I wanted to find the pressure at which Cu2O (Pn-3m) had a volume per atom of 12.52 Å³, to within 0.07 Å³, and ran PBEsol calculations in Quantum ESPRESSO to find it. I was limited to runs at 0, 5, 10, 15 and 20 GPa, so no intermediate settings were tried.

The starting point was 20 GPa, and the run there gave 11.20 Å³.
With the result too low, I used the fact that pressure lowers the volume per atom to pick the side of the next step. 15 GPa gave 11.47 Å³.
The last two runs, joined by a straight line, pointed to about -4.4 GPa. The closest setting I could use was 0 GPa, and it gave 12.57 Å³.
That matched the target of 12.52 Å³ within the tolerance, so I stopped.